Finding the biaxial strain in the (001) plane that gives TiNbSbO6 (P-1) a chosen in-plane stress

For TiNbSbO6 (P-1), the in-plane stress should reach 1.22 GPa, give or take 0.20 GPa. The setting varied is the biaxial strain in the (001) plane, and each run uses r2SCAN in VASP. Runs are available only at the following settings: -1, -0.5, +0.5 and +1 %.

The first run, at -1 %, gives -2.43 GPa. At this point the value is too low. We know that more stretching needs more tensile stress. Following that, the next choice is +0.5 %, and the result is 1.12 GPa. The result lies within the tolerance, and the search is finished.